Target: a density of 5.7 g/cm³, within 0.1 g/cm³, among 10 crystals that contain beryllium. Each candidate is calculated in turn using PBE in VASP 6.6.1.

The mean atomic mass of each candidate is already known and is listed below.

```
candidate           mean atomic mass (u)
ZnBe4Te (I4/mmm)                    38.2
Be2H3Br (P-4m2)                     16.8
Be2WN3 (P-3m1)                      40.6
Sc3Be (Cu3Au type)                  36.0
Be3TeSe2 (I-4m2)                    52.1
BeSb (P4mm)                         65.4
BeCd3Te4 (Pmn2_1)                  107.1
Be3CdSe (Pm-3m)                     43.7
BeC2 (P-3m1)                        11.0
Na3Be (I4/mmm)                      19.5
```

For crystals that contain beryllium, earlier data link a higher mean atomic mass to a higher density in most cases, and this steers the selection. A first calculation, for ZnBe4Te, gives 3.9 g/cm³. That is too low. The next candidate has a higher mean atomic mass: BeSb (65.4 u), which gives 5.8 g/cm³. That matches the target of 5.7 g/cm³ within the tolerance, so this is the crystal looked for, found after two runs.